We determine, through calculations with SevenNet-l3i5 in SevenNet, the biaxial strain in the (0001) plane at which the mean nearest-neighbour distance of AlGa6As4P3 (R3m) equals 2.4267 Å within 0.0010 Å. Because the runs could be performed only at -1, 0, +1 and +2 %, the search for the wanted value is restricted to these settings.

The search opens with a run at 0 %, which gives 2.4228 Å. The value so far was too low. Because stretching a crystal usually moves its atoms apart, the next run used +2 %, which gave 2.4360 Å. From the last two runs, a linear estimate puts the target at roughly +0.6 %. At +1 %, the closest setting available, the result is 2.4299 Å. No setting reached the target. The neighbouring settings 0 % and +1 % bracket 2.4267 Å, but neither result falls within the tolerance. The closer of the two is +1 %, at 2.4299 Å, and a straight line between the two results reaches the target at about +0.5 %.